At which share of P replaced by N does the volume per atom of InP (zinc blende) come to 22.939 Å³, give or take 0.500 Å³? We answer this with PET-OMAD-S runs in UPET. The available settings are limited to 0, 25, 50, 75 and 100 %, and the answer must be sought among these.

Run 1 at 75 % gives 17.703 Å³.

That falls short, but one run isn't enough to pick a direction. At 100 % we get 15.540 Å³.

Drawing a straight line through the last two points puts the target near 14 %. So next is 25 %: 22.602 Å³.

That is within the tolerance, so the search stops here after three runs.